Suppose a volume per atom of 12.44 Å³ is required, within 0.60 Å³. Which of 14 crystals that contain arsenic provides it? We calculate candidates one at a time, using VASP 6.6.1 with optB88-vdW. Already available for each candidate is its mean atomic mass, as listed here.

| candidate | structure | mean atomic mass (u) |
|---|---|---|
| Fe3As | Pm-3n | 60.61 |
| In3SbAs2 | Imm2 | 102.68 |
| ScZnAsSe | R3m | 66.06 |
| Ga2AsN | P3m1 | 57.09 |
| Ga2AsP | R3m | 61.34 |
| MgSiAs2 | I-42d | 50.56 |
| MgAs2O6 | C2/m | 30.02 |
| Al3Ga3SbAs5 | P3m1 | 65.54 |
| GaB2As2P | P3m1 | 45.36 |
| ZnTlAsSe | R3m | 105.91 |
| Mg2AuAs | Heusler | 80.13 |
| Ga2SbAs | R3m | 84.03 |
| ZnInAsSe | R3m | 83.52 |
| GaBAsN | Amm2 | 42.37 |

Earlier results for crystals that contain arsenic show that those with a higher mean atomic mass mostly have a larger volume per atom. This guides the choice of the next candidate. Starting with MgSiAs2, the calculation gives a volume per atom of 24.01 Å³. To bring the value down, GaBAsN is calculated (mean atomic mass 42.37 u, lower): 16.86 Å³. The last two results, joined by a straight line, point to a mean atomic mass of about 37.31 u. Nearest among those left is MgAs2O6 (30.02 u), which yields 12.45 Å³. With this crystal the search ends after three runs.